The goal is a band gap of 0.436 eV for SiC (P3m1), within 0.020 eV. The setting varied is the biaxial strain in the (0001) plane. Calculations use PBEsol in FLEUR MaX-R8.1. Calculations are restricted to the settings -1.5, -0.75, 0, +0.75 and +1.5 %.

The search starts at +1.5 %. The result is 0.619 eV. The first run used the setting at one end of the range, and its value is too high. Only settings on one side of it remain. The next run uses 0 %. It gives 0.436 eV. The result matches the target of 0.436 eV within the tolerance. No further runs are needed.